This search determines the biaxial strain in the (001) plane that brings the strain normal to the plane of YNbZnPt (Pm) to 1.10 % (tolerance 0.10 %). Each run is a PBE calculation in VASP. Runs are available only at -1, -0.5, +0.5 and +1 %.

At +0.5 %, the starting point, the result is -0.56 %. The current value is too low, and a crystal that is stretched in a plane usually gets thinner across it. This points to -1 % as the next setting. It gives 1.17 %.

This is within the tolerance, and the search ends. Between the runs, the interpolated setting for exactly 1.10 % is about -0.939 %.